For AlP (zinc blende), we need the pressure at which its minimum direct gap comes to 3.29 eV within 0.02 eV. We find it with LDA runs in CP2K 2026.2. Runs can only be done at 0, 1, 2 and 3 GPa.

First, at 0 GPa: 3.23 eV.

Since the opening run used a limiting setting and its value was too low, only one side is left to try. Running 1 GPa next gives 3.33 eV. The search ends without a match. Between the neighbouring settings 0 GPa and 1 GPa the results bracket 3.29 eV, but both miss the tolerance. 1 GPa comes closest at 3.33 eV. Interpolating linearly, the target would be reached at about 0.6 GPa.